Goal: pick, from 8 point defects in crystals that contain aluminium, a crystal with a substitution energy of 3.183 eV within 0.300 eV. The substitution energy comes from r2SCAN+rVV10 runs in the unnamed code, one candidate at a time.

For each candidate, the change in volume per atom is known from earlier calculations and appears in the following table.

```
candidate,crystal structure,defect,change in volume (%)
Al4C3,R-3m,"Sb-doped, cell of 63 atoms",3.94
TaAl5Rh4,P4/mmm,"Ge-doped, cell of 40 atoms",0.24
ZnAl2O4,spinel,"Se-doped, cell of 56 atoms",2.08
AlGa3O6,R3,"Zn-doped, cell of 40 atoms",0.43
AlCuPt2,P4/mmm,"Au-doped, cell of 32 atoms",1.54
Li5Al4,C2/m,"Ge-doped, cell of 72 atoms",-0.33
Al4GaInN6,Cm,"O-doped, cell of 48 atoms",0.77
CaAl2O4,P2_1/m,"Ti-doped, cell of 56 atoms",1.26
```

The choice draws on earlier results for point defects in crystals that contain aluminium: where the change in volume per atom is larger, the substitution energy is mostly higher as well.

Starting with Se-doped ZnAl2O4, we obtain 10.831 eV. That is too high, so the next candidate has a smaller change in volume per atom: Ge-doped Li5Al4, at -0.33 %. It gives -0.401 eV. A straight line through the last two results puts the target at a change in volume per atom of about 0.44 %. The closest remaining candidate is Zn-doped AlGa3O6, at 0.43 %, and it gives 3.248 eV. That result matches the target within the tolerance, and this crystal is the one the search looks for.